This section determines the strain along [1-100] under uniaxial stress required for ZnHg3Se2S2 (P3m1) to reach a volume per atom of 24.878 Å³ within 0.005 Å³. All runs were performed in VASP 6.6.1 at the LDA level. Only the settings -0.5, 0, +0.5 and +1 % can be used for the runs.

The first setting tested was 0 %, giving 24.815 Å³.
As the result is too low and stretching a crystal usually gives it more volume, the search was moved accordingly. With +0.5 %, 24.848 Å³ was obtained.
From a straight line through the last two points, the target is expected at approximately +0.95 %, so the nearest available setting, +1 %, was used next, giving 24.881 Å³.
This lies within the tolerance, and the search was completed.